**Search among crystals that contain selenium by Young's modulus**

This section searches 9 crystals that contain selenium for one with a Young's modulus of 28.7 GPa, within 1.0 GPa, calculating one candidate at a time with SevenNet-0 in SevenNet 0.13.0. For each candidate, earlier calculations provide the volume per atom:

```
candidate      structure  volume per atom (Å³)
Cd3Pb3Te3SeS2         Cm                28.050
Mg3ZnCd2Se3S3       P31m                25.369
ZnCd3HgTe4Se        C222                33.723
ZnCd2TeSeS        Pmn2_1                28.431
ZnSe            wurtzite                23.700
Al2TeSeS              Cc                28.269
Zn3Cd3Se2S4         P3m1                24.327
HgSbSe2             R-3m                25.923
MgZn5Se3S3          P3m1                22.392
```

Since earlier results for crystals that contain selenium show a lower Young's modulus mostly where the volume per atom is larger, the candidates are chosen with this in mind.

The search begins with MgZn5Se3S3, which gives 64.2 GPa. Too high. Moving to a larger volume per atom, the next choice is ZnCd3HgTe4Se (33.723 Å³), which yields 29.3 GPa. Since the result falls within the tolerance of the target, this crystal is the answer and the search ends.